The aim is to identify, from 9 crystals with the half-Heusler structure, a crystal whose Young's modulus equals 95.6 GPa with a tolerance of 3.0 GPa. Candidates are calculated one after another with PBEsol in VASP. Previously computed values of the mean nearest-neighbour distance are collected for all candidates in the following table.

| candidate | mean nearest-neighbour distance (Å) |
|---|---|
| HfIrAs | 2.6260 |
| LaPtBi | 2.9717 |
| YPtSb | 2.8269 |
| HfIrSb | 2.7117 |
| YPtAs | 2.7436 |
| ScAgSn | 2.7820 |
| GdNiSb | 2.7323 |
| YPdSn | 2.8372 |
| YPtBi | 2.8789 |

Previous results for crystals with the half-Heusler structure reveal an inverse correlation: those with a larger mean nearest-neighbour distance mostly exhibit a lower Young's modulus. This informs the order of evaluation.

We begin with YPtSb, for which the Young's modulus is 137.4 GPa. With the value too high, a larger mean nearest-neighbour distance is sought, and YPtBi (2.8789 Å) is selected. It returns 118.5 GPa. The last two results, joined by a straight line, point to a mean nearest-neighbour distance of about 2.9419 Å. Among the candidates left, LaPtBi is nearest, with 2.9717 Å, and gives 97.0 GPa. As this matches the target within the tolerance, the crystal sought has been found and the search terminates.